At what pressure does ZnCdTe2 (P-4m2) have a minimum direct gap of 1.658 eV, within 0.020 eV? r2SCAN runs in GPAW are used to find out. At 0, 1.5, 3 and 4.5 GPa a run is possible, and at no other setting.

At 3 GPa, the first result is 1.604 eV.
That is too low. One run cannot show which way to go, so a second one follows at 0 GPa. It gives 1.378 eV.
Moving that way was a mistake. A run at 4.5 GPa, on the other side, yields 1.699 eV.
No setting hits the target. 3 GPa and 4.5 GPa are neighbours, and 1.658 eV lies between their results, but neither result is within the tolerance. Closest is 4.5 GPa, with 1.699 eV. A straight line between the two reaches 1.658 eV at about 3.9 GPa.